The target is a density of 5.222 g/cm³ for AlGa2InSb4 (R3m), with a tolerance of 0.009 g/cm³. The setting varied is strain along [0001] under uniaxial stress. Each run is a PBEsol calculation in VASP. The choice of setting is limited to -3, -1.5, 0, +1.5 and +3 %.

The first calculation is done at 0 %. It gives 5.272 g/cm³. The last result was too high. The choice of the next setting follows from the fact that stretching a crystal usually lowers its density. That setting is +3 %. It yields 5.181 g/cm³. A straight line through the last two runs reaches the target at about +1.6 %. The nearest available setting is +1.5 %. It gives 5.227 g/cm³. That is within the allowed distance from 5.222 g/cm³. The search is complete.